Ti3CoRuMo (P4mm): the biaxial strain in the (001) plane that gives a maximum atomic spin moment of 0.507 μB within 0.004 μB is sought. Each run uses PBE in VASP. The grid of settings is fixed at -1, -0.5, 0, +0.5 and +1 %, so every run has to use one of these.

The first calculation, at -0.5 %, returns 0.517 μB. Result too high, direction unknown. At 0 %: 0.534 μB. Straight-line estimate: -0.79 %. Next run at -1 %, the nearest available, returns 0.505 μB. Close enough to the target of 0.507 μB. Search finished.